## Which of the crystals of four elements came closest to the wanted maximum zone-centre phonon frequency without LO shift

In this example we had 12 crystals of four elements and wanted to find one with a maximum zone-centre phonon frequency without LO shift of 226.85 cm⁻¹, within 10.00 cm⁻¹. We calculated the maximum zone-centre phonon frequency without LO shift with SG4 in VASP, one candidate at a time. Earlier calculations had given us the mean nearest-neighbour distance for each candidate. The table below lists them.

```
candidate	structure	mean nearest-neighbour distance (Å)
TlCu2BSe4	I-4	2.23
Al4GaAs3N2	I-4m2	2.21
CoCuAgSn	Pmmm	2.64
Ga3CuP2Te2	P-4m2	2.43
AlTlAsP	R3m	2.44
Ba2HfSe2S2	I4/mmm	2.72
MgCdSeS	Pmm2	2.50
GaHgSbTe	R3m	2.67
GaHgSbSe	R3m	2.55
CuAgAuSn	Pmmm	2.86
ZnCu2GeSe4	I-42m	2.39
GaAgHg2Te4	I-42m	2.70
```

We used a trend seen in earlier results for crystals of four elements: those with a larger mean nearest-neighbour distance mostly had a lower maximum zone-centre phonon frequency without LO shift. This guided which candidate we picked.

As the first candidate we took GaAgHg2Te4. The result was 194.76 cm⁻¹. This was too low, so next we chose a crystal with a smaller mean nearest-neighbour distance: GaHgSbTe, whose mean nearest-neighbour distance is 2.67 Å. It gave 209.05 cm⁻¹. Too low. We moved to a crystal with a smaller mean nearest-neighbour distance and chose CoCuAgSn, at 2.64 Å. Its result was 220.52 cm⁻¹. Its result fell within the tolerance of the target, and we ended the search after three runs.